Adjustment of strain along [001] under uniaxial stress to reach the required density of TaFePb2O6 (Pmm2)

At which strain along [001] under uniaxial stress does the density of TaFePb2O6 (Pmm2) come to 9.33 g/cm³, within 0.01 g/cm³? Calculations with r2SCAN in VASP answer this. The accessible settings are limited to -1, 0, +1 and +2 %.

The search starts at -1 %, which gives 9.47 g/cm³. Value so far: too high. Known behaviour: stretching a crystal usually lowers its density. Next setting: 0 %, result 9.43 g/cm³. The last two runs, joined by a straight line, give an estimate of about +2.5 %. The next run is at +2 %, the nearest setting available, and gives 9.33 g/cm³. This is within tolerance of the target, and the search ends.